# How pressure controls the density of Rh (fcc)

We look for the pressure that gives Rh (fcc) a density of 13.12 g/cm³, to within 0.02 g/cm³. Each run is an LDA calculation in Quantum ESPRESSO. We may pick from 0, 3, 6 and 12 GPa. No other setting can be run.

Run one is at 0 GPa. It yields 12.89 g/cm³. Our value is too low. Because pressure raises the density, the search moves toward 6 GPa. That run gives 13.12 g/cm³. The search ends at 6 GPa. Its value of 13.12 g/cm³ lies within the tolerance. Total: two runs.